Sought is the pressure at which BaTiO3 (R3m) has a band gap of 3.94 eV (within 0.05 eV). Calculations with G0W0@LDA in ABINIT are used for this. The crystal structures had been relaxed with PBE before these calculations. Only the settings 0, 5, 10 and 15 GPa can be used for the runs.

A first run at 0 GPa gives 4.34 eV. Too high a value was returned by the first run, made at an extreme setting. This left settings on a single side, of which 5 GPa was taken next. It gave 3.94 eV. Since the tolerance is satisfied, the search stops at this point, after two runs.